To identify a crystal with a transverse speed of sound of 2.1 km/s (tolerance 0.1 km/s) among 11 crystals of three elements, candidates were calculated sequentially with SevenNet-0 in SevenNet 0.13.0.

Values of mean nearest-neighbour distance for each candidate, from earlier calculations, are listed below.

```json
[
  {"candidate": "Mg3SO2", "structure": "P-3m1", "mean nearest-neighbour distance (Å)": 2.26},
  {"candidate": "In2CO", "structure": "P3m1", "mean nearest-neighbour distance (Å)": 2.20},
  {"candidate": "WSiGe", "structure": "Pmmn", "mean nearest-neighbour distance (Å)": 2.63},
  {"candidate": "Cu3AgPt", "structure": "R3m", "mean nearest-neighbour distance (Å)": 2.59},
  {"candidate": "Zr4NbN5", "structure": "Immm", "mean nearest-neighbour distance (Å)": 2.27},
  {"candidate": "TiVSi4", "structure": "F222", "mean nearest-neighbour distance (Å)": 2.53},
  {"candidate": "AlB4N5", "structure": "R3m", "mean nearest-neighbour distance (Å)": 1.57},
  {"candidate": "TiNbSi4", "structure": "P2_1/m", "mean nearest-neighbour distance (Å)": 2.53},
  {"candidate": "YGa3O6", "structure": "R3", "mean nearest-neighbour distance (Å)": 1.98},
  {"candidate": "CaLaBi", "structure": "I4/mmm", "mean nearest-neighbour distance (Å)": 3.26},
  {"candidate": "TaVC2", "structure": "P4/mmm", "mean nearest-neighbour distance (Å)": 2.13}
]
```

Earlier results show that transverse speeds of sound of crystals of three elements mostly fall as their mean nearest-neighbour distances rise. The choice of candidates follows this.

For TiNbSi4, the first candidate, the calculated transverse speed of sound is 3.0 km/s. Above target. Next is WSiGe, with a larger mean nearest-neighbour distance (2.63 Å). Result: 2.2 km/s. With this result the target of 2.1 km/s is met. This is the crystal sought.